Tuning the volume per atom of ZnSe (zinc blende) by share of Se replaced by Te

Question: at which share of Se replaced by Te does the volume per atom of ZnSe (zinc blende) reach 26.014 Å³, within 0.300 Å³? Calculations with vdW-DF-cx in SIESTA 5.4.2 are used to answer it. Only the following settings can be checked: 0, 25, 50, 75 and 100 %.

The first run, at 100 %, gives 29.221 Å³. The first run used the setting at one end of the range, and its value came out too high. Only settings on one side remain, so 50 % is next. It gives 26.222 Å³. That is within tolerance of the target, so the search stops here.